There are 12 crystals that contain hydrogen to choose from. The aim is a mean nearest-neighbour distance of 1.2330 Å, within 0.0100 Å. Candidates are calculated one after the other with r2SCAN+D3(BJ) in the unnamed code.

The mean atomic mass requires no new calculation. The table shows it for every candidate.

| candidate | mean atomic mass (u) |
|---|---|
| H4CSN2 (P2_1/c) | 10 |
| H6C12S4N2Cl2O (P-1) | 15 |
| SnH9C3Cl (P2_1/m) | 14 |
| H4SeCN2 (Pnma) | 15 |
| PbH9C3Cl (P2_1/m) | 21 |
| GeH9C3Cl (P2_1/m) | 11 |
| H4CN2O (P-42_1m) | 8 |
| HgH4C3Br2N (P-1) | 38 |
| ZnH10C10I4N2 (P2_1/c) | 27 |
| H6Se4C13 (P-1) | 21 |
| ZnH14C14N2Cl2O (P-1) | 11 |
| Au5HI4 (I4/mmm) | 149 |

Earlier results suggest a rule that holds for crystals that contain hydrogen. Where the mean atomic mass is higher, the mean nearest-neighbour distance is mostly larger as well. We follow this rule in choosing candidates.

The first candidate is H6Se4C13. Its mean nearest-neighbour distance comes out as 1.3092 Å. This is too high. The next candidate should have a lower mean atomic mass. We take GeH9C3Cl, with a mean atomic mass of 11 u. It gives 1.2304 Å. With this result the target is met. The search ends here.